A band gap of 1.27 eV is wanted, within 0.10 eV. The candidates are 8 crystals of space group R-3m that contain oxygen. Each is calculated in turn, with G0W0@PBE in VASP 6.6.1. For the structures, an earlier relaxation with PBE was used. The table below gives the known mean atomic mass of every candidate.

| candidate | mean atomic mass (u) |
|---|---|
| Rb2Sn2O3 | 65.19 |
| Na2Sn2O3 | 47.34 |
| MgZnO2 | 30.42 |
| CsBiO2 | 93.47 |
| InCuO2 | 52.59 |
| BaSrO2 | 64.24 |
| K2Sn2O3 | 51.94 |
| RbKSn2O3 | 58.57 |

Earlier results for crystals of space group R-3m that contain oxygen show that those with a higher mean atomic mass mostly have a smaller band gap. This is used to guide the choice. For MgZnO2, taken first, a band gap of 4.20 eV is found. The result is too high. A higher mean atomic mass is therefore sought. Rb2Sn2O3 is chosen (65.19 u), and it gives 1.96 eV. Too high a value is found. Next comes CsBiO2, whose mean atomic mass is higher, at 93.47 u. The result is 1.31 eV. The crystal sought has therefore been found.